Among 13 crystals of two elements, we look for one with a band gap of 1.52 eV, within 0.20 eV. Each candidate is calculated in turn, using PBE+D3 in ABINIT. The geometries used here come from an earlier relaxation with PBEsol. We already have the mean atomic mass for all candidates. These values are listed here.

| candidate | structure | mean atomic mass (u) |
|---|---|---|
| SnC | P6_3mc | 65 |
| MgS2 | R-3m | 29 |
| AlN | zinc blende | 20 |
| RbBr | rock salt | 83 |
| SnO2 | Imma | 50 |
| GaN | zinc blende | 42 |
| Te2Se7 | P1 | 90 |
| CdTe | zinc blende | 120 |
| CO2 | Ima2 | 15 |
| Ba3Ge2 | P4_32_12 | 111 |
| Sn3N4 | I-43d | 59 |
| GeO2 | Ima2 | 35 |
| AlP | zinc blende | 29 |

Among crystals of two elements, a higher mean atomic mass has mostly gone together with a smaller band gap in earlier results, and we use this to choose. For the first candidate, GaN, the calculation gives 1.80 eV. The value exceeds the target, so we turn to a crystal with a higher mean atomic mass. For SnO2, at 50 u, the result is 1.70 eV. That matches 1.52 eV within the tolerance, so this crystal is the one sought, found after two runs.